### Picking from crystals that contain tin a crystal with the right effective hole mass

Among 11 crystals that contain tin, the aim was to find one whose effective hole mass is 0.4 mₑ, give or take 0.1 mₑ. Each candidate was calculated in turn with r2SCAN, using VASP 6.6.1. For the geometries, I used structures that had been relaxed with PBEsol beforehand.

Here are the band gaps of the candidates, as known from previous calculations:

| candidate | structure | band gap (eV) |
|---|---|---|
| SiGe2SnO8 | P2/m | 2.47 |
| MgCdSn2O6 | R3 | 2.36 |
| Ge4SnTe2S3 | R3m | 0.33 |
| ZrSiGeSnO8 | Pm | 2.53 |
| Cs2SnPbI4Br2 | Pmmm | 0.73 |
| Sr2HfSnO6 | P4/m | 4.25 |
| Cs2Sn2I3Cl3 | P-4m2 | 0.43 |
| HfZnGeSnO6 | R3 | 2.29 |
| Sr3HfSnO7 | I4mm | 3.81 |
| MgCdGeSnO6 | R3 | 2.21 |
| CsSnBr2Cl | Pmmm | 2.02 |

Past results for crystals that contain tin show the band gap and effective hole mass rising together for the most part, with a larger band gap generally meaning a larger effective hole mass. That shaped the order of the search.

First up was ZrSiGeSnO8, at 1.7 mₑ.

Being above the target, this pointed towards a smaller band gap, so I took Cs2SnPbI4Br2 next, with a band gap of 0.73 eV, and got 0.1 mₑ.

Being below the target, this pointed towards a larger band gap, so I took CsSnBr2Cl next, with a band gap of 2.02 eV, and got 0.4 mₑ.

This crystal fits the target, so no further candidates needed checking.